# Finding the pressure that gives Cd3Te2Se (P3m1) a target mean nearest-neighbour distance

The target is a mean nearest-neighbour distance of 2.65 Å (within 0.01 Å) for Cd3Te2Se (P3m1). Calculations with bond-order in LAMMPS locate the required pressure. Within this study, simulations are restricted to 0, 1.5, 3, 4.5 and 6 GPa.

At 0 GPa, the initial calculation yields 2.71 Å. Physical reasoning sets the next step: pressure usually brings the atoms closer together. As the value is too high, the search continues at 1.5 GPa and obtains 2.68 Å.

The linear estimate from the last two runs is about 3.0 GPa. At 3 GPa, nearest to it, the result is 2.65 Å. Agreement with the target of 2.65 Å is within the tolerance, which concludes the search after three runs.